Which of 14 crystals that contain arsenic has a band gap of 1.257 eV, within 0.080 eV? I calculated the band gap with HSE06 in VASP 6.6.1, one candidate at a time. The atomic positions and cells had been relaxed with PBE before I ran these calculations. Here is the mean atomic mass of each candidate, known in advance:

```
candidate          mean atomic mass (u)
GaSb7As4P4 (Pmm2)                 84.10
AlInAs2 (F-43m)                   72.91
Al2GaAs3 (P3m1)                   58.08
AlInAs2 (R3m)                     72.91
Al2SbAs (P3m1)                    62.66
RuAs2 (Pnnm)                      83.64
GaInAsP (Pmc2_1)                  72.61
Al12SbAs9P2 (Pm)                  49.24
Ga4As3P (P3m1)                    66.83
Al5GaAs6 (P31m)                   54.51
ScAs (rock salt)                  59.94
BiSbAs2O10 (P-1)                  45.76
Cd2BiAsSe6 (P31m)                 98.25
Al2InSb2As (P3m1)                 81.20
```

To pick the next candidate, I leaned on a pattern seen in earlier results for crystals that contain arsenic: where the mean atomic mass is higher, the band gap is mostly smaller.

The search opens with AlInAs2 (R3m), whose band gap turns out to be 1.155 eV.

Falling short of the target, I turned to a crystal with a lower mean atomic mass, GaInAsP at 72.61 u. It gives 1.130 eV.

Against the rule of thumb, the result for GaInAsP drifted away from the target. The mean atomic mass alone does not decide, and I went on. Since the value is too low, I chose Ga4As3P, with a mean atomic mass of 66.83 u, which is lower. The result is 1.314 eV.

That meets the target of 1.257 eV, so this crystal is the one.